Locating a target shortest interatomic distance for WSe2 (P6_3/mmc) by varying the isotropic strain

We seek the isotropic strain at which WSe2 (P6_3/mmc) attains a shortest interatomic distance of 2.544 Å, within 0.001 Å, using PBE+D3(BJ) calculations in the unnamed code. Calculations are, however, available only at 0, +0.6, +1.2, +1.8, +2.4 and +3 %, so the answer must be drawn from these settings alone.

Starting at 0 %, one obtains 2.534 Å.
Because stretching the lattice lengthens the bonds, a value that is too low indicates which side of the range to explore. The next run, at +0.6 %, yields 2.539 Å.
A linear estimate from the last two points places the target near +1.20 %, so the next run is at +1.2 %, the closest setting available. It gives 2.543 Å.
This falls within the tolerance, and the search concludes after three runs.